The aim is to find, among 10 crystals of space group P3m1, one with a mean nearest-neighbour distance of 2.79 Å (tolerance 0.03 Å). Candidates are calculated one by one using PBE in VASP. The candidates and their previously known mean atomic mass are listed here.

| candidate | mean atomic mass (u) |
|---|---|
| Sc2Ga3InN6 | 41.5 |
| NiPt | 126.9 |
| MgSnO2 | 43.8 |
| MgZn2Te3 | 89.6 |
| ZnPb2Te2S | 127.8 |
| MgZn2O3 | 33.8 |
| ZrTiNbO6 | 36.4 |
| AlGa2P2N | 40.4 |
| ZnCoO2 | 39.1 |
| SiGe5Sn2 | 78.6 |

Earlier results for crystals of space group P3m1 show that those with a higher mean atomic mass mostly have a larger mean nearest-neighbour distance, and this guided the choice of candidates. The search begins with MgSnO2, whose mean nearest-neighbour distance comes out at 2.08 Å. As the result falls short of the target, the next candidate has a higher mean atomic mass. ZnPb2Te2S (127.8 u) yields 2.80 Å. That matches 2.79 Å closely enough, so the search stops after two runs.